**Setting the strain normal to the plane of Ag2PdP2O7 (C2/c) by means of biaxial strain in the (010) plane**

This section looks for the biaxial strain in the (010) plane that gives Ag2PdP2O7 (C2/c) a strain normal to the plane of 3.88 %, within 0.40 %. All runs use PET-OMat-S in UPET 0.3.1. Calculations are available only at -2, -1, +1 and +2 %.

The first run is at +2 %. It gives −3.27 %. A result that is too low calls for a change of setting. The change is chosen because a crystal that is stretched in a plane usually gets thinner across it. +1 % is taken next. It yields −1.59 %. A straight line through the last two runs reaches the target at about −2.3 %. The nearest available setting is −2 %. It gives 4.12 %. The result matches the target of 3.88 % within the tolerance. No further run is needed.